For GaInSbAs (P3m1), the biaxial strain in the (0001) plane is sought at which the strain normal to the plane comes to -0.24 %, within 0.05 %. Each run is a calculation with PET-MAD-S 1.6 in UPET. The set of settings at which calculations were possible is limited to -1, -0.5, +0.5 and +1 %.

The search begins at +1 %, where the value obtained is -0.51 %. Given that the present result is too low, and given that a crystal that is stretched in a plane usually gets thinner across it, the appropriate next setting is -0.5 %. It gives 0.26 %. A linear estimate from the last two runs places the target near +0.47 %. The closest setting that can be used is +0.5 %, and there the value is -0.26 %. This lies within the tolerance around the target of -0.24 %, and the search ends after three runs.